Worked solution: matching the ionisation energy of GaTe (single layer) by choice of biaxial strain in its plane

I want the biaxial strain in its plane at which GaTe (single layer) has an ionisation energy of 5.337 eV, to within 0.004 eV. To find it, I run PBEsol calculations in VASP. The settings available to me are 0, +0.75, +1.5 and +3 %, and nothing in between.

My first calculation is at +1.5 %, and the result is 5.287 eV. Too low. I need a second run to see which way to move, and at 0 % I obtain 5.338 eV. This is within the tolerance, so the search ends here after two runs. If I interpolate between the runs, the value 5.337 eV falls at about +0.029 %.